For TiPdSi2 (Pmc2_1), the mean nearest-neighbour distance depends on the biaxial strain in the (100) plane. This search finds the biaxial strain in the (100) plane that gives a mean nearest-neighbour distance of 2.4405 Å, within 0.0010 Å. The calculations are done with PBEsol in GPAW 26.7.0. Only the settings -1, -0.5, 0, +0.5 and +1 % are available for runs.

At 0 %, the first run gives 2.4436 Å. The value so far is too high. Since stretching a crystal usually moves its atoms apart, the next setting is taken from the side this points to. That setting is -1 %. It gives 2.4306 Å.

One result at -1 % and one at 0 % lie on either side of the target. A run at -0.5 % falls between these settings. Its result is 2.4370 Å. No available setting meets the tolerance. The neighbouring settings -0.5 % and 0 % give results on either side of 2.4405 Å. Of the two, 0 % comes closest, with 2.4436 Å. Linear interpolation places the target near -0.23 %.

The runs described above are listed below in chronological order.

```
strain (%)  mean nearest-neighbour distance (Å)
0                                        2.4436
-1                                       2.4306
-0.5                                     2.4370
```